Formation energy across crystals that contain cadmium: finding a suitable candidate

We look among 14 crystals that contain cadmium for one with a formation energy of -1.567 eV/atom, to within 0.070 eV/atom. Each candidate is calculated separately with PBE+D3(BJ) in CP2K.

The table below lists the volume per atom of each candidate, taken from earlier calculations.

| candidate | structure | volume per atom (Å³) |
|---|---|---|
| Mg2Cd3O5 | I-4m2 | 14.795 |
| Cd2TeSe | P-4m2 | 31.971 |
| K2ZnCdO3 | P2_1 | 16.785 |
| Cd3Se2S | Cm | 27.598 |
| Cd3TeSeS | Cm | 29.681 |
| CdAg2GeSe4 | Aem2 | 26.369 |
| Li2CdGeO4 | C2/m | 10.383 |
| MgCdSn2O6 | R3 | 12.543 |
| CdHgCl4 | P-4m2 | 26.585 |
| Cd6Te3Se2S | Cm | 31.289 |
| Cd5Ge3H | I4/mcm | 19.823 |
| K2Cd2O3 | P2_1/c | 18.545 |
| MgCdGe2As4 | I-4 | 25.141 |
| CdGeAs2 | I-42d | 25.454 |

Earlier results for crystals that contain cadmium show that those with a larger volume per atom mostly have a higher formation energy. We use this to guide the choice of the next candidate.

The first candidate is CdAg2GeSe4, and its formation energy comes out at -0.234 eV/atom. That is above the target, so the next candidate should have a smaller volume per atom: MgCdSn2O6, whose volume per atom is 12.543 Å³. It gives -1.706 eV/atom. The last two results, joined by a straight line, indicate a volume per atom of about 13.849 Å³. The next candidate is therefore Mg2Cd3O5, whose volume per atom of 14.795 Å³ is closest, and the calculation gives -1.564 eV/atom. This crystal falls within the tolerance of the target, so the search ends with it.